Which of 9 crystals of space group P4/mmm has a magnetocrystalline anisotropy energy of 0.322 meV/atom, to within 0.005 meV/atom? I answer it with PBEsol in GPAW 26.7.0, one candidate after another.

From earlier calculations, the candidates have the following values of orbital moment of the most magnetic element.

```
candidate  orbital moment of the most magnetic element (μB)
FeNi2Pd                                               0.074
GaFe3Co4                                              0.068
Mn4Al5Co                                              0.043
CoNi                                                  0.095
Sc2GaCo                                               0.041
Sc2CoSn                                               0.040
Sc2AlCo                                               0.041
Co2NiPt                                               0.102
Sc2InCo                                               0.040
```

Earlier results for crystals of space group P4/mmm show that those with a higher orbital moment of the most magnetic element mostly have a higher magnetocrystalline anisotropy energy, and I use that to guide the choice. My first calculation is for Mn4Al5Co and gives 0.125 meV/atom. Since the result lies below the target, I pick CoNi, whose orbital moment of the most magnetic element is higher at 0.095 μB. It gives 0.077 meV/atom. Against the rule of thumb, CoNi takes me further from the target. Clearly more than the orbital moment of the most magnetic element matters. Since the result lies below the target, I pick Co2NiPt, whose orbital moment of the most magnetic element is higher at 0.102 μB. It gives 0.319 meV/atom. This meets the target 0.322 meV/atom within the tolerance, and the search ends with this crystal.